At which biaxial strain in the (001) plane does the mean nearest-neighbour distance of Na2IrO3 (C2/m) come to 2.1345 Å, within 0.0008 Å? Calculations with PBE in VASP are used to answer this. Calculations are available only at the following settings: -4.5, -3, -1.5 and 0 %.

The search begins at 0 %, which gives 2.1416 Å. The next run uses -1.5 % and gives 2.1340 Å. This choice follows from the value so far being too high, since stretching a crystal usually moves its atoms apart.

As this falls within the tolerance, the search is complete. Between the runs, interpolation puts exactly 2.1345 Å at about -1.40 %.